Task: find the strain along [11-20] under uniaxial stress at which AlN (NiAs type) has a maximum zone-centre phonon frequency without LO shift of 716.92 cm⁻¹ ± 0.60 cm⁻¹, using MEAM in LAMMPS. Runs can be done only at -0.75, 0, +0.75 and +1.5 %.

A first calculation at +1.5 % yields 710.24 cm⁻¹. Since the first run, at an extreme setting, came out too low, the search can only move in one direction. 0 % is next and yields 717.18 cm⁻¹. That meets the target 716.92 cm⁻¹ within the tolerance. Search complete after two runs.